Tuning the volume per atom of Al2GaN3 (Cm) through the biaxial strain in the (001) plane

The aim is to find the biaxial strain in the (001) plane at which the volume per atom of Al2GaN3 (Cm) reaches 10.881 Å³, within 0.010 Å³. Calculations with MACE-MPA-0 in MACE are used to answer this. Only the settings -1, -0.5, 0, +0.5 and +1 % were available for the runs.

The first run, at +0.5 %, gives 11.094 Å³. At this point the result is too high. It is known that stretching a crystal usually gives it more volume. This points the search toward -0.5 %, where the value is 10.951 Å³. From the last two runs, a linear estimate puts the target at about -0.99 %. The closest setting available is -1 %, and there the result is 10.879 Å³. The value is close enough to the target, and the search ends after three runs.